**Setting the mean nearest-neighbour distance of NaLiTa2Ge2O10 (C2) through the pressure**

For NaLiTa2Ge2O10 (C2), a mean nearest-neighbour distance of 1.8499 Å is wanted, within 0.0010 Å. The pressure that gives it is found from PBEsol calculations in VASP. Available settings: 0, 2, 4 and 8 GPa. No other settings can be run.

The starting point is 4 GPa. There, 1.8439 Å is found. The present value is too low. The side to search is set by a known relation: pressure usually brings the atoms closer together. Accordingly 0 GPa is used. It yields 1.8544 Å. From a linear estimate, the target is expected near 1.7 GPa. So 2 GPa is used, as the closest setting. The result is 1.8498 Å. The target of 1.8499 Å is therefore reached within the tolerance. The search stops here.